# A target electron affinity among films with (010) faces that contain arsenic

The task is to find, among 10 films with (010) faces that contain arsenic, a crystal whose electron affinity is 3.45 eV to within 0.04 eV. Candidates are computed one by one with HSE06@PBE in GPAW. The crystal structures had been relaxed beforehand with a different method, LDA.

From earlier calculations, the candidates have these values of band gap:

```
candidate	crystal structure	film	band gap (eV)
AlIn2As2P(010)	Cm	6.2 Å	1.071
GaIn2AsP2(010)	Imm2	6.1 Å	0.941
AlGa2In2As5(010)	Cm	6.1 Å	0.848
Ga3AlAs4(010)	Cm	4.0 Å	2.520
Al2In2As3P(010)	Cm	6.1 Å	0.970
AlGa4As5(010)	Cm	6.0 Å	0.806
AlIn3As4(010)	Cm	8.4 Å	1.712
Ga2InAs3(010)	Imm2	18.3 Å	1.234
GaAlAs2(010)	Cm	6.0 Å	1.516
GaAl3As4(010)	Cm	9.9 Å	2.104
```

In earlier results for films with (010) faces that contain arsenic, candidates with a larger band gap have mostly had a smaller electron affinity, which points the search in a useful direction. The first candidate is GaAl3As4(010), with an electron affinity of 3.65 eV. To bring the value down, we pick Ga3AlAs4(010), whose band gap of 2.520 eV is larger. This yields 3.45 eV. So this crystal is the answer, matching 3.45 eV closely enough.